Searching crystals that contain zinc for a chosen band gap

This example shows how to search 10 crystals that contain zinc for a band gap of 2.60 eV, to within 0.07 eV, by calculating the band gap of one candidate at a time with PBE in SIESTA. Before we start, here is the mean atomic mass of each candidate, which is known in advance.

```
candidate,structure,mean atomic mass (u)
Zn8TeSe2S5,Pm,60.56
ZnHg2Pb3Te6,P3m1,154.48
MgZn2O3,C2,33.84
Zn3CdS4,P3m1,54.60
ZnPt3,Cu3Au type,162.66
Mg2ZnPt3,R-3m,116.54
ZnSb4,P2_1/c,110.48
ZnHg4Te3S2,R3m,131.47
Ca4ZnO5,I4/mmm,30.57
TiZnRh2,P4/mmm,79.77
```

We can use earlier results for crystals that contain zinc here: those with a higher mean atomic mass mostly have a smaller band gap, so this guides the choice. Our first calculation is for Zn3CdS4, and it gives 1.73 eV. That is too low, so we pick a crystal with a lower mean atomic mass: Ca4ZnO5, whose mean atomic mass is 30.57 u. It gives 2.58 eV. This is close enough, so this crystal is our answer after two runs.